The question is at which biaxial strain in the (001) plane the Poisson's ratio of GeSn (zinc blende) reaches 0.284, within 0.003. We answer it with PBEsol calculations in Quantum ESPRESSO 7.5. We can only run the calculation at a fixed set of settings, namely -3, -1.5, 0, +1.5 and +3 %.

Starting at 0 %, the result is 0.259.

The result is too low. To find out which direction helps, we make a second run at +1.5 %, which comes out at 0.246.

A straight line through the last two results hits the target at roughly −2.9 %. The nearest setting to that is −3 %, which gives 0.286.

That meets the target: at −3 % we get 0.286, after three runs in total.